Here we go through 13 crystals of two elements, calculating the density of states near the Fermi level of one at a time with optB88-vdW in CP2K, until one reaches 1.144 states/eV per atom within 0.040 states/eV per atom. We took the structures as relaxed with PBE and did not relax them again.

For guidance, the table below gives the known mean atomic mass of each candidate.

| candidate | mean atomic mass (u) |
|---|---|
| Zn5Pt3 (Pmm2) | 114.0 |
| TaGe2 (P6_222) | 108.7 |
| WSi2 (I4/mmm) | 80.0 |
| TaSi2 (I4/mmm) | 79.0 |
| PtSb2 (P-3m1) | 146.2 |
| Ta3Ge (Pm-3n) | 153.9 |
| NbN (NiAs type) | 53.5 |
| IrRu2 (Immm) | 131.5 |
| MoP (WC type) | 63.5 |
| CaSi (Cmcm) | 34.1 |
| RhRu2 (Immm) | 101.7 |
| Ge3C (P6_3mc) | 57.5 |
| AlPb2 (I4/mmm) | 147.1 |

The choice is guided by a trend seen in earlier results for crystals of two elements: a higher mean atomic mass mostly means a higher density of states near the Fermi level.

1. The first candidate is PtSb2, and its density of states near the Fermi level comes out as 0.597 states/eV per atom.
2. Too low, so we pick a higher mean atomic mass. For Ta3Ge, with 153.9 u, we get 1.119 states/eV per atom.

This is the crystal we were after, which ends the search after two runs.